Finding a target ionisation energy among films with (11-20) faces

Which of the 10 films with (11-20) faces reaches an ionisation energy of 5.129 eV, within 0.040 eV? The candidates are calculated in turn with SCAN, using VASP. Structural relaxation was carried out beforehand, with PBEsol.

The band gap of each candidate is known from earlier calculations and is listed in the following table.

| candidate | crystal structure | film | band gap (eV) |
|---|---|---|---|
| MgPbO3(11-20) | R3c | 10.8 Å | 1.095 |
| BiP(11-20) | R3m | 6.1 Å | 0.396 |
| MgZn2Te3(11-20) | P3m1 | 8.7 Å | 2.421 |
| SnPbTeS(11-20) | R3m | 8.6 Å | 1.002 |
| B2PN(11-20) | P3m1 | 8.6 Å | 1.034 |
| GeSn2Te2Se(11-20) | P3m1 | 4.3 Å | 0.873 |
| AlGa3AsP3(11-20) | R3m | 7.8 Å | 1.403 |
| Al3SbAs2(11-20) | P3m1 | 10.3 Å | 0.733 |
| GaInAs2(11-20) | R3m | 6.2 Å | 0.458 |
| AlGaIn2N4(11-20) | R3m | 8.3 Å | 0.870 |

The choice is guided by earlier results for films with (11-20) faces, which show that those with a larger band gap mostly have a higher ionisation energy. The first candidate is MgZn2Te3(11-20), and its ionisation energy comes out as 5.623 eV. The value is above the target, which points to a smaller band gap. Accordingly, AlGa3AsP3(11-20) (band gap 1.403 eV) is calculated and gives 5.582 eV. Too high. We move to a smaller band gap and take MgPbO3(11-20), whose band gap is 1.095 eV. The result is 7.275 eV. Against expectation, the result for MgPbO3(11-20) is further from the target than before. Other factors besides the band gap must play a role. We continue. Since the value lies above the target, BiP(11-20) follows, with its smaller band gap of 0.396 eV. It yields 4.766 eV. From the last two results, a linear estimate places the target near a band gap of 0.497 eV. GaInAs2(11-20), with 0.458 eV, is the nearest candidate left and gives 5.116 eV. With this value the target of 5.129 eV is met within the tolerance, and this crystal is taken as the one sought.